Which pressure brings the volume per atom of BN (P6_3/mmc) to 7.66 Å³? We accept anything within 0.08 Å³. To find out, we run GFN1-xTB in tblite. The catch is that runs exist for 0, 1.5, 3 and 6 GPa and for nothing in between.

Start with 1.5 GPa. The value comes out at 8.46 Å³.

Right now we are too high. From physics, pressure lowers the volume per atom. So the next run should use 6 GPa. That run gives 7.68 Å³. That result falls inside the tolerance. The search ends here, with two runs in total.